Density of Co2CuAg (P2/m) as a function of biaxial strain in the (001) plane

The aim is to find the biaxial strain in the (001) plane at which the density of Co2CuAg (P2/m) reaches 9.667 g/cm³, within 0.010 g/cm³. This is determined with PBEsol calculations in VASP 6.6.1. Runs are available at 0, +0.75, +1.5 and +2.25 % and at no intermediate or further settings.

Starting at 0 %, the calculated value is 9.756 g/cm³. Because stretching a crystal usually lowers its density, a value that is too high indicates which side to search. The next setting was +1.5 %, and the result was 9.565 g/cm³. The straight line through the two most recent results crosses the target at about +0.70 %. At +0.75 %, the nearest setting available, the result is 9.660 g/cm³. Since this is close enough to 9.667 g/cm³, the search is complete.